# Picking a crystal from films that contain cadmium to match a set electron affinity

Problem: which of 13 films that contain cadmium has an electron affinity of 3.876 eV, within 0.060 eV? I calculate the electron affinity with HSE03 in VASP, one candidate at a time. All structures were first relaxed with PBEsol, and I used them as they were.

For each candidate I already know the band gap from earlier calculations:

| candidate | crystal structure | film | band gap (eV) |
|---|---|---|---|
| Cd2TeS(11-20) | – | 8 Å, Te at the surface | 2.58 |
| Zn3CdHgSe5(100) | Imm2 | 6.2 Å | 1.95 |
| Be3CdSeS3(11-20) | R3m | 3.6 Å | 4.08 |
| Sr3Cd2O5(001) | – | 13 Å, Cd at the surface | 1.43 |
| CdO(11-20) | wurtzite | 5.5 Å | 1.85 |
| CdPbSeS(11-20) | R3m | 4.1 Å | 2.46 |
| CdZnS2(11-20) | P3m1 | 3.9 Å | 3.55 |
| Cd2SeS(11-20) | – | 8 Å, Se at the surface | 2.60 |
| Mg4CdS5(100) | I-4m2 | 8.1 Å | 3.46 |
| CdHgSeS(11-20) | R3m | 6.4 Å | 1.81 |
| CdS(11-20) | – | 8 Å, S at the surface | 2.72 |
| CdTe(11-20) | wurtzite | 9.2 Å | 2.30 |
| Cd2SnPb2S5(11-20) | R3m | 8.0 Å | 1.84 |

Among films that contain cadmium, a larger band gap has mostly gone with a smaller electron affinity in earlier results, and this guides my choice.

My first choice is CdZnS2(11-20), which gives 3.227 eV. The value is too low, so the next candidate is CdS(11-20), with a smaller band gap of 2.72 eV. It yields 3.903 eV. That matches the target of 3.876 eV within the tolerance, so I stop here.